We sought the strain along [0001] under uniaxial stress at which the volume per atom of CdH2O2 (P-3m1) reaches 9.95 Å³, within 0.01 Å³. The volume per atom was calculated with PBE+D3(BJ) in the unnamed code. Only -1.5, -1, -0.5 and 0 % are available as settings for the runs.

The run at −1.5 % gives 9.91 Å³.

The current result is too low. Because stretching a crystal usually gives it more volume, the search moved to −0.5 %, which gave 9.98 Å³.

The linear estimate is −0.93 %. The nearest setting we can use is −1 %. It gives 9.94 Å³.

This lies within the tolerance, which ends the search after three runs.